Using PET-OMat-S in UPET, we calculate the maximum zone-centre phonon frequency without LO shift of 11 crystals that contain lutetium one at a time until one comes to 278.4 cm⁻¹, within 20.0 cm⁻¹. The table below gives the volume per atom for each candidate, as obtained in earlier calculations.

```json
[
  {"candidate": "LuW6Sn6", "structure": "P6/mmm", "volume per atom (Å³)": 19.900},
  {"candidate": "LuTlSe2", "structure": "R-3m", "volume per atom (Å³)": 28.461},
  {"candidate": "LuZrHf2", "structure": "Pmm2", "volume per atom (Å³)": 23.862},
  {"candidate": "SmLuTe2", "structure": "R-3m", "volume per atom (Å³)": 29.244},
  {"candidate": "Lu3Sc5Se", "structure": "P-62m", "volume per atom (Å³)": 24.824},
  {"candidate": "LuHfNbAl", "structure": "Pmm2", "volume per atom (Å³)": 21.066},
  {"candidate": "LuYMgAl", "structure": "F-43m", "volume per atom (Å³)": 24.080},
  {"candidate": "LiLu4ScS8", "structure": "F-43m", "volume per atom (Å³)": 23.808},
  {"candidate": "LuInCo2", "structure": "Pmma", "volume per atom (Å³)": 17.254},
  {"candidate": "LuFeBi2O6", "structure": "R3", "volume per atom (Å³)": 14.081},
  {"candidate": "LuYSc8Ga2N12", "structure": "C2/m", "volume per atom (Å³)": 11.786}
]
```

Previous results for crystals that contain lutetium point to a simple trend, in which those with a larger volume per atom mostly have a lower maximum zone-centre phonon frequency without LO shift. The choice of candidates follows this trend.

Our first choice is LuZrHf2. Its maximum zone-centre phonon frequency without LO shift is 152.8 cm⁻¹. The value is too low. LuW6Sn6 has a smaller volume per atom, namely 19.900 Å³, so it comes next, giving 223.7 cm⁻¹. A straight line through the last two results puts the target at a volume per atom of about 16.843 Å³. Of the candidates left, LuInCo2 comes nearest (17.254 Å³), and it gives 241.8 cm⁻¹. Drawing a straight line through the last two points, we expect the target at a volume per atom of roughly 11.904 Å³. LuYSc8Ga2N12, with 11.786 Å³, is nearest among those left. Its result is 680.7 cm⁻¹. From the last two results, a straight line reaches the target at a volume per atom of about 16.798 Å³. We take LuFeBi2O6 (14.081 Å³), the nearest remaining candidate, and get 621.4 cm⁻¹. No untried candidate has a volume per atom between 14.081 Å³ and 17.254 Å³, which is where the results so far and the search rule place the wanted crystal. The search therefore closes here, after five runs, with LuInCo2's 241.8 cm⁻¹ as the closest result.